The task is to find a crystal with a minimum direct gap of 2.4 eV, within 0.2 eV, among 15 crystals of three elements. Calculations run one by one with mBJ in VASP 6.6.1. Relaxation of the structures preceded these runs and used PBE. The mean atomic mass is already known for every candidate:

```
candidate  structure  mean atomic mass (u)
NaLiS2          P3m1                    24
MgTa2O6     P4_2/mnm                    54
Si3GeO8           C2                    24
SnSiO4          P2_1                    35
GaInO3        I4/mcm                    47
TaSbO5          Cmcm                    55
Cd2HgO3           Cm                    79
PtSnSe         P2_13                   131
Li6ZnO4     P4_2/nmc                    16
SiGeO4            P2                    27
Li2HfO3         C2/c                    40
ZnCd2Te3          Cm                   112
Mg3PbF8         Cmmm                    36
HfGe3F10        Pmmm                    42
Sc7InN8         P2/m                    34
```

Known trend for crystals of three elements: as mean atomic mass rises, minimum direct gap mostly falls. The choice of candidates follows this.

Candidate 1 is ZnCd2Te3. The calculated minimum direct gap is 1.7 eV. The value is too low, so the search moves to a lower mean atomic mass. Cd2HgO3 has 79 u, and its result is 0.7 eV. The rule of thumb fails for Cd2HgO3. Other factors besides the mean atomic mass matter. The search continues. As the result falls short of the target, we turn to a crystal with a lower mean atomic mass, namely MgTa2O6 (54 u), which yields 4.1 eV. Linear estimate: mean atomic mass about 66 u. Closest left: TaSbO5, at 55 u. Value: 2.5 eV. This crystal fits. The search is complete after four runs.